Determination of the pressure at which SiSn (P6_3mc) attains a specified change in volume per atom

The change in volume per atom of SiSn (P6_3mc) is to be brought to -7.66 %, within 0.30 %, by adjusting the pressure. Each run is a PBEsol calculation in Quantum ESPRESSO 7.5. The settings open to calculation are restricted to 2, 4, 6 and 8 GPa.

At 8 GPa, the starting point, the result is -9.71 %. The search began at the end of the range. That first value was too low. So the remaining settings all lie on one side. Next comes 6 GPa, which gives -7.73 %. The result meets the target within the tolerance, and the search stops here, after two runs.